Which of 11 films with (11-20) faces has an electron affinity of 1.94 eV, within 0.10 eV? Candidates are calculated one by one, using PBE in GPAW. Relaxed structures from PBEsol served as the starting point for these calculations. The band gap of each candidate is known from earlier calculations and is listed below.

| candidate | crystal structure | film | band gap (eV) |
|---|---|---|---|
| GaInSb2(11-20) | – | 9 Å, Sb at the surface | 0.95 |
| Ge2Sn(11-20) | P3m1 | 6.3 Å, H-capped | 1.08 |
| AlGaInP3(11-20) | P3m1 | 5.9 Å | 0.59 |
| Si5Sn(11-20) | P3m1 | 5.9 Å, H-capped | 1.55 |
| Cd3TeSe2(11-20) | P3m1 | 6.6 Å | 1.54 |
| AlGa2As2P(11-20) | P3m1 | 5.9 Å | 0.30 |
| Al2GaSb3(11-20) | P3m1 | 10.9 Å | 0.51 |
| Sr2SO(11-20) | R-3m | 7.8 Å | 2.27 |
| LiAlO2(11-20) | R-3m | 7.0 Å | 3.28 |
| Hg2SeS(11-20) | P3m1 | 6.4 Å | 1.29 |
| Li2TaNbO6(11-20) | R-3 | 10.3 Å | 3.17 |

Among films with (11-20) faces, a larger band gap has generally gone with a smaller electron affinity in earlier results, and the search is steered accordingly.

1. We began with Ge2Sn(11-20), which gives 3.41 eV.
2. Being too high, this points towards a larger band gap. The candidate Sr2SO(11-20), with a band gap of 2.27 eV, gives 1.89 eV.

That matches the target of 1.94 eV, so this is the crystal being looked for.